One candidate at a time, the effective hole mass of 10 crystals of four elements is calculated with RPBE in Quantum ESPRESSO until one lies within 0.200 mₑ of 0.987 mₑ. Structures used here come from an earlier relaxation with PBEsol. Each candidate's minimum direct gap, known from earlier calculations, appears in the following table.

```
candidate   structure  minimum direct gap (eV)
K3Mo2BrO7    P6_3/mmc                     3.16
K3Mo2IO7     P6_3/mmc                     2.86
Cs2LiBiBr6      Fm-3m                     3.39
ZrTiGe2O6        I4mm                     2.73
Al2Ga2InP5        R3m                     1.36
YV2BiO8           I-4                     2.53
MgAlInO4          R3m                     3.05
Zn3HgSeS3        P3m1                     1.02
TiHgB2O6          R-3                     2.52
Li2TaNbO6         R-3                     3.10
```

Among crystals of four elements, a larger minimum direct gap has mostly gone with a larger effective hole mass in earlier results. The choice of candidates follows this trend. First in line is Al2Ga2InP5, whose effective hole mass is 0.332 mₑ. The value lies below the target, so the search turns to a larger minimum direct gap and takes TiHgB2O6, at 2.52 eV. This gives 0.981 mₑ. Its value matches the target of 0.987 mₑ within the tolerance, so the search ends here.